Target: a formation energy of -0.7080 eV/atom, within 0.0700 eV/atom, among 8 crystals of space group Pnma. Candidates are computed in turn with PBEsol in Quantum ESPRESSO 7.5.

From earlier calculations, the candidates have the following mean nearest-neighbour distances:

| candidate | mean nearest-neighbour distance (Å) |
|---|---|
| NiSi | 2.27 |
| PdSi | 2.43 |
| WPO5 | 1.63 |
| Al2SiO5 | 1.68 |
| PtGe | 2.49 |
| PbSO3 | 1.74 |
| Ca2In | 3.24 |
| PtSi | 2.42 |

Earlier results for crystals of space group Pnma show that a larger mean nearest-neighbour distance mostly goes with a higher formation energy, which guides the choice.

First up is PdSi, at -0.6186 eV/atom.

The result is too high. Next comes PtSi, whose mean nearest-neighbour distance is smaller (2.42 Å). It gives -0.7335 eV/atom.

The result meets the target of -0.7080 eV/atom, which ends the search with this crystal.